The aim is to find which of 9 crystals that contain titanium has a minimum direct gap of 4.454 eV, to within 0.020 eV. The minimum direct gap is calculated for one candidate at a time with evGW0@r2SCAN in VASP 6.6.1. Each structure had already been relaxed with HSE06, and these calculations were performed on the resulting geometries.

The mean atomic mass is already known for every candidate and is listed below.

| candidate | mean atomic mass (u) |
|---|---|
| TiZn2SnO6 (R3) | 39.33 |
| Zr2TiSiO8 (Cmm2) | 32.20 |
| Zr2HfTiO8 (Cmm2) | 44.73 |
| BaSrTi2O6 (Pmm2) | 41.67 |
| BaTi2PbO6 (Pmm2) | 53.63 |
| ZrHf2TiO8 (C2/m) | 52.01 |
| CaTiO3 (I4/mcm) | 27.19 |
| Zr2TiGeO8 (Cmm2) | 35.91 |
| BaCaTi2O6 (Pmm2) | 36.91 |

Previous results show a tendency, within crystals that contain titanium, for a higher mean atomic mass to go with a larger minimum direct gap. This informs the order in which candidates are examined. A first calculation, for TiZn2SnO6, returns 5.125 eV. The result lies above the target. The next choice, CaTiO3, has a lower mean atomic mass of 27.19 u and gives 4.436 eV. That matches the target of 4.454 eV to within tolerance, so this crystal is the one sought, found after two runs.